To find the biaxial strain in the (0001) plane at which the volume per atom of RhTe2 (CdI2 type) comes to 22.938 Å³ (within 0.050 Å³), I did a series of PBEsol calculations with VASP. Runs are possible at -2.4, -1.2, 0, +1.2 and +2.4 % and at no setting in between.

Starting at 0 %, the calculation gave 23.330 Å³. With the current value too high, and given that stretching a crystal usually gives it more volume, the sensible next step was -1.2 %. It produced 23.086 Å³. A linear estimate from the last two runs gives about -1.9 %. Running at -2.4 %, the nearest setting available, gave 22.842 Å³. Neither of the adjacent settings -2.4 % and -1.2 % gets within the tolerance, although 22.938 Å³ lies between what they give. The best of them is -2.4 %, with 22.842 Å³. By linear interpolation the target would be reached at about -1.9 %, which is not one of the available settings.

All of the runs above are collected here in the order I ran them.

```
strain (%)  volume per atom (Å³)
0                         23.330
-1.2                      23.086
-2.4                      22.842
```